## Finding the biaxial strain in the (10-10) plane that gives GeSn2Te2Se (P-3m1) its target mean nearest-neighbour distance

This part of the work searches over biaxial strain in the (10-10) plane for GeSn2Te2Se (P-3m1) until its mean nearest-neighbour distance matches 3.0014 Å to within 0.0010 Å, using PBE calculations in GPAW. The available settings are -1.5, -1, -0.5 and 0 %, and nothing in between can be run.

The first run, at 0 %, gives 3.0268 Å. So far the result is too high. Since stretching a crystal usually moves its atoms apart, we moved to -1 % next, and that gave 3.0101 Å. A straight line through the last two runs reaches the target at about -1.52 %. The nearest setting we can use is -1.5 %, which gives 3.0018 Å. That is within the tolerance, so the search ends here after three runs.